At which pressure does the maximum zone-centre phonon frequency without LO shift of ReO3 (ReO3 type) reach 790.76 cm⁻¹, within 7.00 cm⁻¹? Calculations with PBEsol in CP2K answer this question. For this search, the permitted settings are 0, 5, 10, 15 and 20 GPa and no others.

With the first setting, 0 GPa, the value is 742.44 cm⁻¹. A value that is too low, from a first run at an extreme setting, leaves settings on one side only. Next in line was 5 GPa, which gave 777.80 cm⁻¹. Right direction, not far enough. Going further, to 10 GPa, gives 811.40 cm⁻¹. No setting reaches the target. The results for the neighbouring settings 5 GPa and 10 GPa lie on either side of 790.76 cm⁻¹, but neither is within the tolerance. Closest is 5 GPa, at 777.80 cm⁻¹. A straight line between the two results crosses 790.76 cm⁻¹ at about 6.9 GPa.

The table below gives every run in the order of execution.

```
pressure (GPa)  max. phonon at Γ, no LO shift (cm⁻¹)
0                                             742.44
5                                             777.80
10                                            811.40
```